**Search for a given ionisation energy in films that contain germanium**

One candidate at a time, WC runs in GPAW look for a crystal among 10 films that contain germanium with an ionisation energy of 4.1 eV, within 0.1 eV. Relaxation of the structures was done earlier with r2SCAN, not with the method used here. The band gap of every candidate is known from earlier calculations and listed below.

| candidate | crystal structure | film | band gap (eV) |
|---|---|---|---|
| GePb3C2(11-20) | P3m1 | 5.9 Å | 0.407 |
| GePb2C(11-20) | R3m | 4.0 Å | 0.470 |
| Si4GeSn(010) | Imm2 | 12.0 Å, H-capped | 0.401 |
| MgGeO3(001) | Pnma | 7.4 Å | 1.868 |
| Al2SiGeO7(010) | Cm | 11.8 Å | 2.982 |
| SiGe(010) | Ama2 | 11.1 Å, H-capped | 1.096 |
| TiGeO4(010) | Cmmm | 13.0 Å | 1.313 |
| Si3GeSn2(11-20) | P3m1 | 4.1 Å, H-capped | 1.976 |
| GeO2(0001) | P3_221 | 5.7 Å | 2.206 |
| Ge2BiSbTe5(010) | Cm | 6.1 Å | 0.919 |

Since a larger band gap has mostly meant a higher ionisation energy for films that contain germanium in earlier results, the next candidate is picked by its band gap.

The first candidate, Ge2BiSbTe5(010), gives 4.5 eV. To come down, the next choice is GePb2C(11-20), whose band gap of 0.470 eV is smaller. It gives 4.3 eV. This is too high. The next candidate should have a smaller band gap. Si4GeSn(010), at 0.401 eV, gives 4.1 eV. That matches the target of 4.1 eV, so this is the crystal sought, found after three runs.